We want a band gap of 2.286 eV for AlGa2Ag3O6 (C2/m), within 0.004 eV. The setting to change is the strain along [001] under uniaxial stress. All runs are HSE06 calculations in VASP. The structures used here come from an earlier relaxation with r2SCAN. The choice is limited to -1, 0, +1 and +2 %. A run at a setting in between is not possible.

Our first calculation is at 0 %. It yields 2.354 eV.

We are above the target. To find the direction, we also run at +2 %. This gives 2.288 eV.

The value matches 2.286 eV within the tolerance, and no further run is needed.